This search determines the strain along [001] under uniaxial stress that brings the minimum direct gap of BaNaTiBiO6 (F-43m) to 0.588 eV (tolerance 0.008 eV). Each run is a PBEsol calculation in VASP 6.6.1. Runs are available only at -2, -1, 0, +1 and +2 %.

We begin at 0 % and obtain 0.666 eV. The result is above the target. To learn the direction, a run at -2 % follows, which gives 0.738 eV. A linear estimate from the last two runs puts the target near +2.2 %. The closest setting available is +2 %, and it yields 0.584 eV. The result matches the target of 0.588 eV within the tolerance, so the search stops after three runs.